Calculations with PBEsol in the unnamed code were made, one candidate at a time, to find which of 11 films that contain titanium reached a work function of 4.55 eV, within 0.04 eV.

Before the search, the mean nearest-neighbour distance of every candidate was available from earlier work, and these values were tabulated as follows.

```
candidate,crystal structure,film,mean nearest-neighbour distance (Å)
TiPtSi(010),Pnma,5.7 Å,2.44
TiNbC(11-20),P3m1,4.6 Å,2.04
HfTi3N4(010),C2/m,4.6 Å,2.05
TiSiGe(110),Fdd2,4.2 Å,2.53
Hf2TiC3(110),I4/mmm,9.0 Å,2.19
HfTiB2(100),Pmn2_1,9.4 Å,2.07
Ti6NO2(11-20),P-31m,7.7 Å,2.02
Ti2Co(001),–,"10 Å, Ti at the surface",2.50
TiSe(001),Pnma,6.2 Å,2.52
HfTi2C3(001),–,"13 Å, Hf at the surface",2.13
TiCrC2(11-20),R-3m,4.4 Å,1.97
```

In selecting candidates, I relied on the trend found earlier for films that contain titanium: those with a larger mean nearest-neighbour distance mostly showed a larger work function.

Starting with TiNbC(11-20), the work function was found to be 3.52 eV. This was too low, so a crystal with a larger mean nearest-neighbour distance was tried next: TiSiGe(110), with a mean nearest-neighbour distance of 2.53 Å. It gave 4.53 eV. It was thus the crystal the search had aimed at, and no further candidates were examined.